# What biaxial strain in the (11-20) plane gives Sc3GaO6 (R3) the mean nearest-neighbour distance we want?

The question here is which biaxial strain in the (11-20) plane brings the mean nearest-neighbour distance of Sc3GaO6 (R3) to 2.0153 Å, within 0.0010 Å. We answer it with r2SCAN calculations in VASP. The possible settings are -3, -1.5, 0, +1.5 and +3 %. Runs at other values are not an option.

To begin with, a run at +3 % gives 2.0219 Å. With the current value too high, we can use a simple physical fact. Stretching a crystal usually moves its atoms apart. Following this, the search moves to +1.5 % and obtains 2.0197 Å. The last two runs, joined by a straight line, reach the target at roughly -1.5 %. So the next run is at -1.5 %, the nearest setting available, giving 2.0042 Å. A linear estimate from the last two runs points to about +0.6 %. The nearest setting we can use is 0 %, and it gives 2.0160 Å. That is close enough, and the search ends.